We search 11 crystals that contain aluminium for a crystal with a maximum zone-centre phonon frequency without LO shift of 389.17 cm⁻¹, accepting deviations up to 10.00 cm⁻¹. Each candidate is calculated separately with PBE in the unnamed code.

The following table lists the volume per atom of each candidate, as known from earlier calculations.

<table>
<tr><th>candidate</th><th>structure</th><th>volume per atom (Å³)</th></tr>
<tr><td>AlSn</td><td>NiAs type</td><td>24.2</td></tr>
<tr><td>Al4As3P</td><td>Amm2</td><td>22.8</td></tr>
<tr><td>Al2SbAs</td><td>R3m</td><td>26.7</td></tr>
<tr><td>Y2ScAlO6</td><td>R3</td><td>12.4</td></tr>
<tr><td>Al5Sb2As2P</td><td>Cm</td><td>25.4</td></tr>
<tr><td>AlGa4InN6</td><td>Cm</td><td>12.2</td></tr>
<tr><td>AlIn5N6</td><td>Pmm2</td><td>15.0</td></tr>
<tr><td>AlIn2As2P</td><td>Imm2</td><td>26.3</td></tr>
<tr><td>ScAlGaN3</td><td>C2/c</td><td>10.0</td></tr>
<tr><td>AlCo2W</td><td>P4/mmm</td><td>12.3</td></tr>
<tr><td>AlBSbP</td><td>P3m1</td><td>19.8</td></tr>
</table>

For crystals that contain aluminium, earlier results indicate that a larger volume per atom mostly comes with a lower maximum zone-centre phonon frequency without LO shift, so the next candidate is picked accordingly.

1. As the first candidate we take Y2ScAlO6. Its maximum zone-centre phonon frequency without LO shift comes out at 622.64 cm⁻¹.
2. The result is above the target, so we continue with Al4As3P, a candidate with a larger volume per atom (22.8 Å³), and obtain 390.03 cm⁻¹.

Since the value falls inside the tolerance, the search ends here with this crystal as the one sought.